# The minimum optical phonon frequency of crystals that contain nickel: a search for a given value

Calculations with MACE-MPA-0 in MACE are performed on one candidate at a time to find which of 12 crystals that contain nickel has a minimum optical phonon frequency of 52.42 cm⁻¹, within 2.00 cm⁻¹. For each candidate, the bulk modulus obtained in earlier calculations is given in the table below.

| candidate | structure | bulk modulus (GPa) |
|---|---|---|
| Nb2NiSi2 | Immm | 217.2 |
| Fe3NiCuPt | Pm | 169.1 |
| Mn2Ni4PdPt | Pmmm | 180.1 |
| Nb3Ni4WSi4 | Pm | 215.8 |
| Ni3CuAg2Sn2 | Pm | 108.3 |
| FeNi3Ir3Ge | P4mm | 228.6 |
| Co2NiRu | P4/mmm | 223.8 |
| NiPdGe | P3m1 | 126.2 |
| Fe4CoNi4Pt | Pm | 183.1 |
| NiPdSi4 | P4/mmm | 138.8 |
| MnFe2Ni6Pd3 | Pmm2 | 177.7 |
| Fe3Ni4Pt | P4/mmm | 202.3 |

Earlier results indicate that, within crystals that contain nickel, the minimum optical phonon frequency mostly rises with the bulk modulus: those with a higher bulk modulus have a higher minimum optical phonon frequency. The search was directed on this basis.

The search is begun with Mn2Ni4PdPt, giving 103.50 cm⁻¹. The result lies above the target. Accordingly, Ni3CuAg2Sn2, whose bulk modulus of 108.3 GPa is lower, is calculated next and gives 51.86 cm⁻¹. This crystal meets the target within the tolerance and is thus the one being looked for.